We have 13 crystals that contain zinc and want the one whose formation energy is −2.174 eV/atom, give or take 0.090 eV/atom. Each candidate is calculated separately with SevenNet-0 in SevenNet 0.13.0. Here are the mean nearest-neighbour distances of the candidates, taken from calculations done before:

| candidate | mean nearest-neighbour distance (Å) |
|---|---|
| EuZnAlP2 (P2_1/m) | 2.545 |
| ScZn4AlO7 (P6_3/mmc) | 1.978 |
| ZnSnO2 (I-42d) | 2.109 |
| HfZnSb (half-Heusler) | 2.882 |
| ZnGa2Cd2GeO8 (Cm) | 1.979 |
| ZnGeSnO4 (Imma) | 2.095 |
| ZnS (P6_3mc) | 2.360 |
| MgZn2CdO4 (Pm) | 2.009 |
| SrZn2Ge2 (I4/mmm) | 2.758 |
| MgZnO2 (Pmn2_1) | 1.994 |
| Zn2CdSb2 (P-42m) | 2.786 |
| KZn4AsO3 (P-6m2) | 2.137 |
| CsZnH3 (cubic perovskite) | 2.221 |

What helps in picking candidates is that, for crystals that contain zinc, earlier results mostly pair a larger mean nearest-neighbour distance with a higher formation energy.

Starting with ZnGeSnO4, the result is −1.262 eV/atom. We are above the target, so I chose ScZn4AlO7, which has a smaller mean nearest-neighbour distance (1.978 Å). The calculation gives −2.170 eV/atom. So this crystal is the one, found after two runs.